Tuning the Drude plasma energy of Mo (bcc) by pressure

The goal is a Drude plasma energy of 9.41 eV for Mo (bcc), within 0.03 eV. We vary the pressure and calculate with AM05 in VASP. Calculations are available only at 0, 5, 10 and 15 GPa.

The search begins at 0 GPa, with a result of 8.85 eV. The search began at an end of the available settings. That result falls short of the target. The next candidate is 5 GPa, on the only side left. It yields 9.05 eV. A straight line through the last two points meets the target near 14.0 GPa. We take 15 GPa, the nearest setting, which gives 9.40 eV. The target is reached within the tolerance. In total, three runs were made.